**Which of the crystals of space group I-4m2 meets a set density**

Which of 10 crystals of space group I-4m2 has a density of 5.341 g/cm³, within 0.100 g/cm³? We calculate the density one candidate at a time with SevenNet-0 in SevenNet 0.13.0.

Below, every candidate appears with its known mean atomic mass.

```
candidate   mean atomic mass (u)
GaIn4As2P3                  77.2
Zn3Te2Se                    88.4
TiIrO4                      50.7
BaCuRuAs2                   90.4
TiAl2Ag                     52.4
ZrTiSi2O8                   26.9
Zr2SiSnO8                   38.1
Be4CdS5                     30.9
Si2Ge3Sn                    65.5
TiNbAl2                     48.7
```

Guiding the search is a trend seen earlier in crystals of space group I-4m2, whose members with a higher mean atomic mass mostly show a higher density.

A first run on GaIn4As2P3 yields 4.847 g/cm³. With the result too low, we turn to Zn3Te2Se, which has a higher mean atomic mass (88.4 u). Result: 5.331 g/cm³. That matches the target of 5.341 g/cm³, and the search among crystals stops here.